We want the thickness of a film with (100) faces at which the density of states near the Fermi level of NbPSe (Immm) comes to 0.591 states/eV per atom, give or take 0.020 states/eV per atom. Calculations with PBE in CP2K should tell us. Before these calculations, the structures were relaxed with a different method, PBEsol. The settings available for runs are 3.4, 5.1, 6.9 and 8.6 Å, and only those.

Starting point: 8.6 Å, which gives 0.520 states/eV per atom. Run one was already at the end of the range, and the value was too low. That leaves one direction to go, so the next run used 5.1 Å. Result: 0.681 states/eV per atom. We now have the target bracketed by 5.1 Å and 8.6 Å. Next is 6.9 Å, between them, giving 0.603 states/eV per atom. Close enough to the target of 0.591 states/eV per atom, so we are done after three runs.

Here is the full list of runs described above, in order:

```
thickness (Å)  DOS within 0.2 eV of the Fermi level (states/eV per atom)
8.6                                                                0.520
5.1                                                                0.681
6.9                                                                0.603
```